The question is at which biaxial strain in the (001) plane the volume per atom of Ba2SrTi3O9 (Cmmm) reaches 12.267 Å³, within 0.030 Å³. Calculations with rigid-ion Morse in LAMMPS answer it. Runs are available only at -3, -1.5, 0, +1.5 and +3 %.

Run one is at 0 % and gives 12.575 Å³. The last result was too high. The next setting was chosen on the side indicated by a known effect. That effect is that stretching a crystal usually gives it more volume. With -1.5 %, the value is 12.414 Å³. A straight line through the last two runs reaches the target at about -2.9 %. The nearest available setting is -3 %. It gives 12.266 Å³. This is within the tolerance of the target, so the search stops.